Finding a wanted lattice parameter a among crystals of space group I4/m that contain nitrogen

Which of 11 crystals of space group I4/m that contain nitrogen has a lattice parameter a of 7.098 Å, within 0.020 Å? I calculate the lattice parameter a with PET-OMat-S in UPET, one candidate at a time.

The following list shows the mean atomic mass of all candidates, which is available before the search begins.

| candidate | mean atomic mass (u) |
|---|---|
| Sb4N5 | 61.9 |
| Nb4N5 | 49.1 |
| Zr4HfN5 | 61.3 |
| Sc4GaN5 | 32.0 |
| HfV4N5 | 45.2 |
| Sc4InN5 | 36.5 |
| Ti4NbN5 | 35.4 |
| Ti5CN4 | 30.7 |
| HfTi4N5 | 44.0 |
| Sc4AlN5 | 27.7 |
| Nb5CN4 | 53.3 |

Within crystals of space group I4/m that contain nitrogen, the earlier data show that a higher mean atomic mass usually means a larger lattice parameter a. This guides which crystal I look at next.

First I calculate Sb4N5, which gives 7.815 Å. That is too high, so I turn to a crystal with a lower mean atomic mass: Sc4GaN5, whose mean atomic mass is 32.0 u. It gives 7.070 Å. A linear estimate based on the last two results points to a mean atomic mass of about 33.1 u. With 35.4 u, Ti4NbN5 is the closest candidate left. It gives 6.795 Å. The rule of thumb fails for Ti4NbN5: its result lies further from the target. So the mean atomic mass is only part of the picture, and I keep searching. Since the value is too low, I choose a crystal with a higher mean atomic mass, namely Nb4N5 at 49.1 u. Its result is 6.936 Å. To bring the value up, I go to a crystal with a higher mean atomic mass: Nb5CN4 (53.3 u). It gives 7.101 Å. This is the crystal I was looking for, so the search ends here.